Finding the share of In replaced by Al at which In (I4/mmm) reaches a wanted lattice parameter a

We look for the share of In replaced by Al at which In (I4/mmm) has a lattice parameter a of 3.378 Å (to within 0.030 Å), using r2SCAN in VASP. Runs can be performed at 0, 25, 50, 75 and 100 %, but not at any intermediate setting.

A first run at 0 % gives 3.485 Å.

The first run used an end setting of the range and gave a value that is too high, so only settings on one side remain. We therefore continue with 25 %, which gives 3.381 Å. That result meets the target of 3.378 Å within the tolerance, and we stop after two runs.